Finding a crystal with a given Young's modulus among crystals of four elements

To find which of 13 crystals of four elements reaches a Young's modulus of 93.3 GPa within 10.0 GPa, candidates are calculated in turn with SevenNet-0 in SevenNet. The volume per atom of each candidate is already known from earlier calculations and is listed in the table below.

| candidate | structure | volume per atom (Å³) |
|---|---|---|
| TiCrCo2Sb2 | R3m | 17.1 |
| Ba2Sn3PbO9 | P4/mmm | 14.5 |
| LaYAl2O6 | P4/mmm | 10.7 |
| Zn2Hg2Te3Se | Pm | 31.6 |
| Nb2WCN2 | P3m1 | 11.1 |
| MgAs2H4O8 | P-1 | 12.6 |
| LaLuTa2O8 | C2 | 13.0 |
| Ga4Ge2SeS | I-4 | 23.7 |
| Zr2HfTi3N6 | P3m1 | 10.9 |
| LaYTe2O2 | Aea2 | 22.5 |
| CsRbCl2O6 | R3m | 20.5 |
| Ti2NiSe2S2 | C2/m | 17.2 |
| MgZn5Cd2S8 | P3m1 | 22.0 |

Previous work on crystals of four elements indicates that a larger volume per atom usually accompanies a lower Young's modulus. This relation helps decide which candidate to try next.

The first calculation, for Nb2WCN2, yields a Young's modulus of 313.0 GPa. The result lies above the target, so the next choice is Ga4Ge2SeS, with a larger volume per atom of 23.7 Å³. This gives 29.6 GPa. A straight line through the last two results puts the target at a volume per atom of about 20.9 Å³. Of the candidates left, CsRbCl2O6 (20.5 Å³) comes nearest, and it gave 13.4 GPa. Against the rule of thumb, CsRbCl2O6 gave a value further from the target. The volume per atom alone does not decide the outcome, and the search goes on. Since the last result is too low, Ba2Sn3PbO9 is chosen next for its smaller volume per atom of 14.5 Å³. The calculation gives 199.2 GPa. A straight line through the last two results puts the target at a volume per atom of about 17.9 Å³. Of the crystals left, Ti2NiSe2S2 comes nearest (17.2 Å³), and it gives 96.6 GPa. That value is close enough to the target of 93.3 GPa, so this crystal is the one sought.